**A worked search: matching a target maximum zone-centre phonon frequency without LO shift among crystals of space group R3m that contain iodine**

The task is to pick, from 10 crystals of space group R3m that contain iodine, the one whose maximum zone-centre phonon frequency without LO shift is 264.5 cm⁻¹ within 6.0 cm⁻¹. We work through the candidates one by one, using PBE+D3(BJ) in GPAW 26.7.0. The following table collects the mean nearest-neighbour distance of each candidate from earlier calculations.

```json
[
  {"candidate": "Hg2AsI", "mean nearest-neighbour distance (Å)": 2.70},
  {"candidate": "LuTlPI", "mean nearest-neighbour distance (Å)": 2.86},
  {"candidate": "Cd2AsI", "mean nearest-neighbour distance (Å)": 2.67},
  {"candidate": "Zn2AsI", "mean nearest-neighbour distance (Å)": 2.48},
  {"candidate": "Zn2PI", "mean nearest-neighbour distance (Å)": 2.40},
  {"candidate": "NiICl", "mean nearest-neighbour distance (Å)": 2.54},
  {"candidate": "Mg2AsI", "mean nearest-neighbour distance (Å)": 2.60},
  {"candidate": "ZnCdAsI", "mean nearest-neighbour distance (Å)": 2.54},
  {"candidate": "Cd2PI", "mean nearest-neighbour distance (Å)": 2.60},
  {"candidate": "Mg2PI", "mean nearest-neighbour distance (Å)": 2.53}
]
```

Among crystals of space group R3m that contain iodine, earlier results show that the maximum zone-centre phonon frequency without LO shift is mostly lower when the mean nearest-neighbour distance is larger. This guides our choice of candidate. The first candidate is Hg2AsI, and its maximum zone-centre phonon frequency without LO shift comes out as 188.7 cm⁻¹. Since the value falls short, we look for a smaller mean nearest-neighbour distance. NiICl has 2.54 Å, and its result is 222.5 cm⁻¹. Too low. The next candidate should have a smaller mean nearest-neighbour distance, so we take Zn2AsI, at 2.48 Å, and get 262.7 cm⁻¹. This lies within the tolerance, so the search ends with this crystal.